The search covers 10 crystals that contain aluminium and stops at one whose minimum direct gap is 0.786 eV, within 0.080 eV. Calculations use LDA in GPAW 26.7.0, one candidate per run. The table below collects the formation energy of all candidates, as obtained in earlier calculations.

| candidate | structure | formation energy (eV/atom) |
|---|---|---|
| InAlN2 | P3m1 | −0.831 |
| TaAlSi2O8 | I-4m2 | −3.086 |
| ZnAlGaS4 | I-4 | −0.976 |
| Al4Ge | R-3m | 0.303 |
| Al3InP4 | I-42m | −0.515 |
| TaAlSn2O6 | P4/mmm | −2.464 |
| Al3Ga5Te8 | P3m1 | −0.318 |
| Al2InAsP2 | Imm2 | −0.436 |
| Al4As3P | P3m1 | −0.494 |
| Al2SbAs | Pmn2_1 | −0.292 |

Among crystals that contain aluminium, a higher formation energy mostly goes with a smaller minimum direct gap, according to earlier results. This guides the choice of candidates.

The first candidate is InAlN2, with a minimum direct gap of 1.099 eV. With the value too high, Al3InP4 follows, with a higher formation energy of −0.515 eV/atom. It yields 1.571 eV. Contrary to the rule of thumb, Al3InP4 lies further from the target, which shows that formation energy alone does not decide. The search goes on. Since the value is above the target, a crystal with a higher formation energy is chosen next. This is Al4Ge, at 0.303 eV/atom, and it gives 0.646 eV. With the value too low, Al3Ga5Te8 follows, with a lower formation energy of −0.318 eV/atom. It yields 0.807 eV. The result is close enough to the target, and the search stops at this crystal.